## Sifting through crystals of space group P1 for a given band gap

There are 10 crystals of space group P1 to choose from, and the target is a band gap of 1.096 eV, within 0.100 eV. Each candidate gets its own revTPSS calculation in VASP. The atoms sit where a prior relaxation with r2SCAN placed them. Each candidate comes with a known mean atomic mass, shown in the following table.

```
candidate	mean atomic mass (u)
Si2GeC	35.2
Mg3ZnSi2Ge2O12	26.6
Zn4AsPH2O10	29.4
ZnCd6HgSe8	98.3
SiGe2Pb	95.1
Zn4SiGeSn2N8	44.5
Rb2Au2I3Cl3	105.2
Si3GeSeN4O	30.8
MgZn3Si2Ge2O12	30.7
Si6Ge3Sn3N16	34.5
```

Previous results offer a hint for crystals of space group P1: where the mean atomic mass is higher, the band gap is mostly smaller.

First up is Si3GeSeN4O, with a result of 3.887 eV.

Above the target, then. Next in line is SiGe2Pb, chosen for its higher mean atomic mass of 95.1 u, and it gives 0.000 eV.

Since the value is below the target, Zn4SiGeSn2N8 follows, its mean atomic mass of 44.5 u being lower. It returns 1.160 eV.

That matches the target of 1.096 eV, so this crystal is the one sought.